**Which thickness of a film with (010) faces gives CsRbSiI5Br (Imm2) the minimum direct gap we want**

So for CsRbSiI5Br (Imm2), we're looking for the thickness of a film with (010) faces where the minimum direct gap comes out at 0.30 eV, within 0.01 eV. The runs are PBEsol, done in GPAW. We can't pick any setting we like. We can run at 4, 7.9, 11.9 and 15.9 Å, and only there.

The first run is at 7.9 Å, and it gives 0.67 eV. That's too high. One run doesn't tell us which way to go. So we try 11.9 Å next. It gives 0.33 eV. The value moved toward the target but stopped short. So we try 15.9 Å, further along. It gives 0.30 eV. That is inside the tolerance. We end the search after three runs.